The goal is a volume per atom of 27.19 Å³ for BiSbS3 (R3m), within 0.10 Å³. We vary the share of S replaced by Se and calculate with PBE+D3(BJ) in VASP 6.6.1. Calculations are available only at 0, 33.3, 66.7 and 100 %.

The first run, at 0 %, gives 24.53 Å³. The search began at an end of the available settings. That result falls short of the target. The next candidate is 33.3 %, on the only side left. It yields 25.36 Å³. The direction is right. The step was not large enough, so we continue to 100 %. It gives 27.21 Å³. This is within the tolerance of the target, so the search stops.